Which of the crystals of space group R32 has the net spin moment per atom we are after?

The search is for one of 8 crystals of space group R32 with a net spin moment per atom of 0.76 μB, give or take 0.01 μB. Each candidate is calculated in turn with PBE in the unnamed code. Previous calculations provide a starting point: the density of states near the Fermi level of each candidate, shown here.

| candidate | DOS within 0.2 eV of the Fermi level (states/eV per atom) |
|---|---|
| BaHfTi2O6 | 0.366 |
| VInO3 | 0.483 |
| TiAl2BiO6 | 0.330 |
| Zr3Mn3Bi2 | 1.061 |
| SrHfTi2O6 | 0.391 |
| HfTi2PbO6 | 0.449 |
| LaTiAl2O6 | 0.302 |
| SrZrTi2O6 | 0.422 |

Earlier results for crystals of space group R32 offer a useful guide: those with a higher density of states near the Fermi level mostly have a larger net spin moment per atom as well.

Our first calculation, for BaHfTi2O6, gives 0.17 μB. The result is below the target, so we turn to a crystal with a higher density of states near the Fermi level, namely Zr3Mn3Bi2 (1.061 states/eV per atom), which gives 0.76 μB. This is the crystal we were looking for.